**Finding the right minimum direct gap among crystals of space group P3m1**

Which of 10 crystals of space group P3m1 has a minimum direct gap of 1.567 eV, within 0.050 eV? We calculate the minimum direct gap for one candidate at a time with PBEsol+D3 in PySCF. The structures used here come from a prior relaxation with PBEsol. For guidance, the table below gives the known mean atomic mass of every candidate.

| candidate | mean atomic mass (u) |
|---|---|
| Cd3HgS4 | 83.3 |
| Al2GaAs2P | 50.8 |
| Cd3HgTe4 | 131.0 |
| Zn3TeSeS | 72.5 |
| AlInP2 | 50.9 |
| Al6AsP5 | 32.6 |
| Zn3SeS2 | 56.5 |
| GaAlP2 | 39.7 |
| Cd2SeS | 84.0 |
| Zn4TeSe2S | 72.4 |

For crystals of space group P3m1, a higher mean atomic mass has mostly gone along with a smaller minimum direct gap in earlier results. That trend guides which candidate to try.

Starting with Zn3TeSeS, the calculation gives 0.284 eV.

The value falls short, so we move to GaAlP2, with a lower mean atomic mass of 39.7 u, and obtain 1.535 eV.

That settles it: this is the crystal the search set out to find.